The task is to find, among 12 crystals that contain tin, a crystal with a band gap of 2.40 eV give or take 0.20 eV. We work through the candidates one by one, using HSEsol in VASP. For the geometry, we relied on structures that had already been relaxed with PBEsol. Here is the mean atomic mass of each candidate, known before the search begins.

```
candidate            mean atomic mass (u)
SiSn (Cm)                           73.40
HfTiSn2O6 (I4mm)                    55.98
HfSnO4 (Pnc2)                       60.20
Si3Sn5 (P-43m)                      84.73
Cs4SnTeS3 (Imm2)                    97.13
BaSrCeSnO6 (Pmmm)                   57.98
Mg2Cd2SiSnO8 (Imm2)                 39.16
CdCu2SnTe4 (I-42m)                 108.58
HfSnO4 (P-42_1m)                    60.20
ZrFe2Sn (Heusler)                   80.41
Cd4SiSnO8 (I-4)                     51.74
SnTe (rock salt)                   123.16
```

For crystals that contain tin, earlier results point to an opposite trend: a higher mean atomic mass mostly means a smaller band gap. That trend guides our choice.

First up is SnTe. Its band gap is 0.00 eV. The result is below the target. We therefore move to a lower mean atomic mass and try Si3Sn5 (84.73 u), which gives 0.35 eV. Too low. The next candidate should have a lower mean atomic mass, so we pick HfTiSn2O6, with 55.98 u, and get 2.28 eV. That makes this crystal the one we wanted, and the search is done.